Using PBEsol in SIESTA, we seek the biaxial strain in the (001) plane for which the volume per atom of Ag3Sn (Pmmn) comes to 18.31 Å³, allowing a tolerance of 0.03 Å³. Runs were possible at -2.4, -1.2, 0, +1.2 and +2.4 % and at no other settings, which limits the question to these points.

We begin at 0 %, which yields 18.50 Å³. The value so far was too high. Because stretching a crystal usually gives it more volume, the next run used -2.4 %, which gave 18.19 Å³. A straight line through the last two runs reaches the target at about -1.5 %. The nearest available setting is -1.2 %, which gives 18.32 Å³. This meets the target of 18.31 Å³ within the tolerance, and the search stops.